# Tuning the minimum optical phonon frequency of WMoSe4 (single layer) by biaxial strain in its plane

This search looks for the biaxial strain in its plane that gives WMoSe4 (single layer) a minimum optical phonon frequency of 95.63 cm⁻¹, within 0.40 cm⁻¹. All runs use PBE in GPAW. The choice is limited to 0, +1, +2 and +4 %. Runs at other settings are not possible.

Starting point: 0 %. Result: 100.26 cm⁻¹.

Run one was at an extreme setting. The value was above the target. Only one direction is left to search. +2 % was tried next. Result: 95.86 cm⁻¹.

Done. +2 %, with 95.86 cm⁻¹. Total: two runs.